The question here is which of 10 crystals of three elements has a minimum direct gap of 3.19 eV, within 0.10 eV. The minimum direct gap is calculated with revTPSS in VASP, one candidate at a time. The structures used here come from an earlier relaxation with r2SCAN, not with the method used for these values. Here are the candidates with their mean atomic masses, which are known in advance:

| candidate | structure | mean atomic mass (u) |
|---|---|---|
| LaVO4 | I4_1/amd | 42.3 |
| Ge2Sb2Te5 | Cm | 114.1 |
| Sr6SnO8 | Fm-3m | 51.5 |
| SiGeO4 | P321 | 27.5 |
| BaPdO3 | P6_3/mmc | 58.3 |
| Al4GaSb5 | Imm2 | 78.6 |
| Hg2Pb3S5 | C2/m | 118.3 |
| K4PbO4 | P-1 | 47.5 |
| Zn5Se2S3 | I-4m2 | 58.1 |
| WGeO5 | I4mm | 48.1 |

For crystals of three elements, earlier results suggest that the mean atomic mass and the minimum direct gap mostly move in opposite directions: a higher mean atomic mass tends to mean a smaller minimum direct gap. I chose the candidates with this in mind.

The first candidate was Hg2Pb3S5, with a minimum direct gap of 0.66 eV.

Too low, so the search moved to a lower mean atomic mass. The next candidate, Sr6SnO8 with 51.5 u, gave 2.78 eV.

The linear estimate from the last two results is a mean atomic mass of about 38.6 u. The remaining candidate nearest to that is LaVO4, at 42.3 u, and it gave 3.24 eV.

That matches the target of 3.19 eV within the tolerance, so this is the crystal I was looking for. It took three runs to find it.